Calculations with MACE-MPA-0 in MACE were made, one candidate at a time, to find which of 13 crystals of space group P3m1 had a density of 6.01 g/cm³ within 0.10 g/cm³. For all candidates the mean atomic mass was known in advance:

| candidate | mean atomic mass (u) |
|---|---|
| GaInAsP | 72.61 |
| B6As3P2N | 30.47 |
| ZnCd2CuO4 | 52.22 |
| Al2CuRh2 | 64.67 |
| CdCuS2 | 60.02 |
| Co3Ni4Sn4 | 80.58 |
| AlGaIn4As6 | 83.79 |
| Mg6TeSe4S | 51.78 |
| Ta2CuAgS4 | 82.69 |
| La2Y2Al2O9 | 43.57 |
| SrPbO3 | 68.56 |
| MgZnHgO3 | 56.38 |
| Zn8SeS7 | 51.65 |

Earlier results for crystals of space group P3m1 showed that those with a higher mean atomic mass mostly had a higher density. This guided the choice of candidates. For Mg6TeSe4S, the first candidate, the density came out as 3.12 g/cm³. Being too low, the result pointed to a higher mean atomic mass. Co3Ni4Sn4 (80.58 u) was calculated next and gave 9.17 g/cm³. A straight line through the last two results put the target at a mean atomic mass of about 65.54 u. Of the candidates left, Al2CuRh2 came nearest, at 64.67 u, and gave 7.00 g/cm³. A linear estimate from the last two results pointed to a mean atomic mass of about 57.41 u. The nearest remaining candidate was MgZnHgO3 (56.38 u), which gave 6.66 g/cm³. The value was above the target. A lower mean atomic mass was needed, and ZnCd2CuO4, at 52.22 u, gave 6.02 g/cm³. This one fell within the tolerance and was taken as the result of the search for 6.01 g/cm³.